Goal: a density of 6.9 g/cm³ for EuGa4 (I4/mmm), within 0.1 g/cm³, by choosing the share of Ga replaced by Al. Method: PBE, run in VASP. Only the settings 0, 25, 50, 75 and 100 % are open to us.

We begin at 75 %. The result is 4.9 g/cm³.

We are below the target. To learn the direction, a second run is needed. At 25 % it gives 6.2 g/cm³.

The last step went the right way but not far enough. So the next run is at 0 %, further on. It gives 6.9 g/cm³.

That result is close enough to the target of 6.9 g/cm³. The search stops here.

The runs above are summarized in the table below. They appear in the order in which they were made.

| share replaced (%) | density (g/cm³) |
|---|---|
| 75 | 4.9 |
| 25 | 6.2 |
| 0 | 6.9 |